Adjusting the biaxial strain in the (100) plane to obtain a given volume per atom in Si3Ge4Sn (Cm)

I looked for the biaxial strain in the (100) plane at which the volume per atom of Si3Ge4Sn (Cm) reaches 23.5 Å³, within 0.1 Å³, by calculating it with PET-OMat-S in UPET 0.3.1. Only -1.5, -0.75, 0, +0.75 and +1.5 % can be used as settings.

Starting at 0 %, I obtain 23.8 Å³. I found the value to be too high. As stretching a crystal usually gives it more volume, the next setting to try was −1.5 %, and it gave 23.2 Å³. Drawing a straight line through the two most recent results puts the target at roughly −0.75 %. The nearest setting I can use is −0.75 %. It gives 23.5 Å³. That is close enough to the target of 23.5 Å³, and no further runs were needed.

All runs discussed above are listed in the table that follows, from first to last.

| strain (%) | volume per atom (Å³) |
|---|---|
| 0 | 23.8 |
| −1.5 | 23.2 |
| −0.75 | 23.5 |